At which pressure does ScAg (CsCl type) have a lattice parameter a of 3.2804 Å? A deviation of up to 0.0050 Å is accepted. The search uses PBEsol calculations run in the unnamed plane-wave code. The set of accessible settings is limited to 0, 2.5, 5, 7.5 and 10 GPa.

The first run is made at 7.5 GPa. It gives 3.3048 Å.

Status: the value is too high. Known relation: pressure usually shortens the lattice parameters. Next setting: 10 GPa. Result: 3.2836 Å.

This value is within the tolerance around the target of 3.2804 Å. The search is complete after two runs.